Calculations with rev-vdW-DF2, performed in VASP 6.6.1, are used to determine the biaxial strain in the (0001) plane at which WSe2 (P6_3/mmc) attains a density of 8.867 g/cm³, to within 0.020 g/cm³. The set of settings at which calculations were possible is limited to 0, +0.75, +1.5 and +2.25 %.

The starting point is 0 %, for which the calculation returns 9.178 g/cm³. The value obtained so far is too high. Since stretching a crystal usually lowers its density, the next run uses +0.75 %, which gives 9.072 g/cm³. A straight line through the last two results reaches the target at about +2.20 %. The nearest available setting is +2.25 %, which gives 8.867 g/cm³. With 8.867 g/cm³ at +2.25 %, the target of 8.867 g/cm³ is reached within the tolerance after three runs in total.